The pressure required for a target lattice parameter a in MgZnSe2 (R3m)

To locate the pressure that brings the lattice parameter a of MgZnSe2 (R3m) to 3.99 Å (tolerance 0.01 Å), we carried out a series of PBEsol calculations with VASP 6.6.1. Calculations are available only at the following settings: 0, 1.5, 3, 4.5 and 6 GPa.

We began at 0 GPa, which yields 4.08 Å. It is known that pressure usually shortens the lattice parameters. As the value so far was too high, the search moved to 3 GPa, where the result was 4.02 Å.

From a linear estimate based on the last two runs, the target should be reached near 4.5 GPa. The run at 4.5 GPa, the nearest available setting, gives 3.99 Å. This agrees with the target of 3.99 Å within the tolerance, and the search ends after three runs.